Which of the crystals of the CsCl type comes closest to the wanted maximum atomic spin moment

The goal is a crystal with a maximum atomic spin moment of 1.888 μB, within 0.080 μB, from among 10 crystals of the CsCl type. Each candidate is computed separately using WC in Quantum ESPRESSO 7.5. Earlier calculations give the mean nearest-neighbour distance for every candidate. The values are as follows.

```
candidate,mean nearest-neighbour distance (Å)
MnPt,2.6692
MnNi,2.4878
MnAu,2.7417
MnZn,2.5459
FeCo,2.4292
MnAl,2.5258
FeMo,2.5767
AlFe,2.4664
CoPt,2.5762
FeRh,2.5748
```

Previous results for crystals of the CsCl type relate the two properties. Those with a larger mean nearest-neighbour distance mostly have a larger maximum atomic spin moment, and this directs the choice.

The first candidate is MnZn. Its maximum atomic spin moment comes out as 2.767 μB.

To bring the value down, a candidate with a smaller mean nearest-neighbour distance is taken: AlFe, at 2.4664 Å. The result is 0.726 μB.

By a linear estimate from the last two results, the target corresponds to a mean nearest-neighbour distance near 2.5117 Å. MnAl, with 2.5258 Å, is the closest remaining candidate and gives 1.825 μB.

This is the crystal sought. The search ends after three runs.